Searching crystals that contain niobium for a wanted formation energy

Among 11 crystals that contain niobium, we look for a formation energy of -1.40 eV/atom. Anything within 0.07 eV/atom will do. The formation energy comes from LDA calculations in Quantum ESPRESSO 7.5, done for one candidate after another. Below is the known mean atomic mass of each candidate.

```
candidate    structure  mean atomic mass (u)
NbMo5             Cmmm                 95.44
Na4TaNb3O12      Im-3m                 37.18
ZrTaNb2W2         Pmma                137.61
TiNbGa2           Pmmm                 70.05
NbW               Cmmm                138.37
KNbSe3             R3m                 73.78
TaNb4N5           R-3m                 62.26
TaNbSi2         P4/mmm                 82.51
Ta2NbC3          P-3m1                 81.81
NbCrMo2N4        P-3m1                 49.10
HfNbN2           P-3m1                 74.85
```

Among crystals that contain niobium, a higher mean atomic mass mostly goes with a higher formation energy. This guides our choice.

1. The first candidate is Na4TaNb3O12. Its formation energy comes out at -2.84 eV/atom.
2. Since the value is too low, a crystal with a higher mean atomic mass is chosen next. This is TaNbSi2, with 82.51 u, and it gives -0.17 eV/atom.
3. Fit a straight line to the last two points. The target falls at a mean atomic mass of roughly 61.63 u. We pick TaNb4N5 (62.26 u), the nearest one left. We get -1.40 eV/atom.

This crystal meets the target, -1.40 eV/atom, and we stop after three runs.